At which biaxial strain in the (100) plane does the strain normal to the plane of Zr3Ge3N8 (C2) reach 0.7 %, within 0.1 %? Calculations with SevenNet-l3i5 in SevenNet 0.13.0 answer this. Calculations can be done at -1, -0.5, +0.5 and +1 % and at no other setting.

Starting at +1 %, the result is -1.2 %. It is known that a crystal that is stretched in a plane usually gets thinner across it. With the current value too low, the search continues at -0.5 %, which yields 0.6 %. This agrees with 0.7 % to within the tolerance, and the search is complete.